Screening crystals that contain iodine for a desired bulk modulus

The aim is to identify which of 14 crystals that contain iodine has a bulk modulus of 23.1 GPa, to within 2.0 GPa. The bulk modulus is calculated with PBE in the unnamed code, one candidate at a time.

Values of the mean nearest-neighbour distance, obtained in earlier calculations, are available for all candidates and are given below.

| candidate | structure | mean nearest-neighbour distance (Å) |
|---|---|---|
| K3IBr2 | P-3m1 | 3.4069 |
| Hf2Si2PI | P4mm | 2.6850 |
| Cs2Pb2I5Br | I4/mmm | 3.3907 |
| CaAg2IN | P4/mmm | 2.5067 |
| Na3SI | Pm-3m | 2.8826 |
| Hf2Ge2PI | P4mm | 2.7380 |
| Na3LiI4 | R-3m | 3.1836 |
| Cs2RbI3 | I4/mmm | 3.8187 |
| K3SI | R3 | 3.1795 |
| SrHgPI | Pmm2 | 2.8557 |
| BaPI | Cc | 2.8744 |
| Cs2RbGe3I9 | P-3m1 | 3.2389 |
| CaCdAg4I2N2 | I4/mmm | 2.5124 |
| NaHg2SI | P4/mmm | 2.9040 |

In selecting candidates, use is made of the observation, based on earlier results for crystals that contain iodine, that a larger mean nearest-neighbour distance is mostly associated with a lower bulk modulus.

1. The calculation for Cs2RbGe3I9, taken first, gives 18.1 GPa.
2. This value is too low, so a crystal with a smaller mean nearest-neighbour distance is considered next: K3SI, whose mean nearest-neighbour distance is 3.1795 Å. It gives 10.2 GPa.
3. The value obtained for K3SI moved in the wrong direction, indicating that the mean nearest-neighbour distance is not all that governs the result. Since the result falls short of the target, the next candidate is chosen with a smaller mean nearest-neighbour distance. This is NaHg2SI, with a mean nearest-neighbour distance of 2.9040 Å, and its calculation yields 22.2 GPa.

This crystal is therefore the one that was sought, and the search ends after three runs.